At which biaxial strain in the (001) plane does the density of ZrNbPb2O6 (Fm-3m) reach 8.331 g/cm³, within 0.010 g/cm³? PBEsol calculations in VASP answer this. Only the settings 0, +0.8, +1.6 and +2.4 % can be computed.

At +1.6 %, the first run yields 8.238 g/cm³.

The value so far is too low. Since stretching a crystal usually lowers its density, the next run uses +0.8 %, which gives 8.331 g/cm³. The value falls within the tolerance, and no further runs are needed.